Screening crystals of space group Amm2 for a prescribed formation energy

We search 11 crystals of space group Amm2 for a formation energy of -1.332 eV/atom, allowing a tolerance of 0.090 eV/atom. Each candidate is treated individually with VASP at the PBE level. For every candidate, the mean atomic mass is available beforehand and is summarized in the table.

| candidate | mean atomic mass (u) |
|---|---|
| Ba2CaTi3O9 | 40 |
| ZrTi7N4 | 40 |
| Sr2ZrPbO6 | 57 |
| Pd4Pt2Si2Ge | 105 |
| SnPbO3 | 75 |
| Ga2B2SbN3 | 41 |
| RuWO5 | 52 |
| MgCd2HgTe4 | 120 |
| SrCaIr2O6 | 61 |
| Ca2ZrSnO6 | 39 |
| Cd4TeSe2S | 96 |

The choice of the next candidate is informed by earlier results for crystals of space group Amm2, in which the formation energy tends to be higher where the mean atomic mass is higher.

The search starts with Sr2ZrPbO6, which gives -2.446 eV/atom. With the result too low, Cd4TeSe2S is selected for its higher mean atomic mass (96 u). Its calculated value is -0.559 eV/atom. The linear estimate based on the preceding two results gives a mean atomic mass of roughly 80 u. We therefore calculate SnPbO3 (75 u), the closest remaining candidate, and obtain -1.376 eV/atom. With this result, the desired crystal has been found after three runs in total.